## Locating a chosen minimum direct gap among crystals that contain chlorine

We screen 8 crystals that contain chlorine for a minimum direct gap of 8.241 eV, with a tolerance of 0.300 eV. Each calculation uses G0W0@PBEsol in VASP and treats a single candidate. Before computing these properties, we relaxed each structure with PBE+D3(BJ). For guidance, the known mean atomic mass of each candidate appears below.

| candidate | mean atomic mass (u) |
|---|---|
| Sc2Te2ICl (P3m1) | 85 |
| MgCl2 (R-3m) | 32 |
| Sb2Te2ICl (P3m1) | 110 |
| BeBrCl (Ima2) | 41 |
| As2Te2ICl (P3m1) | 95 |
| BiClO (P4/nmm) | 87 |
| CdHgCl4 (P-4m2) | 76 |
| Ag2ICl (P4mm) | 95 |

Among crystals that contain chlorine, those with a higher mean atomic mass mostly have a smaller minimum direct gap, according to earlier results. The search uses this trend.

The first candidate is Ag2ICl. Its minimum direct gap comes out as 2.309 eV. This falls short of the target. The next candidate has a lower mean atomic mass. We choose BeBrCl, with 41 u, which yields 8.295 eV. This crystal is therefore the one sought, and the search ends.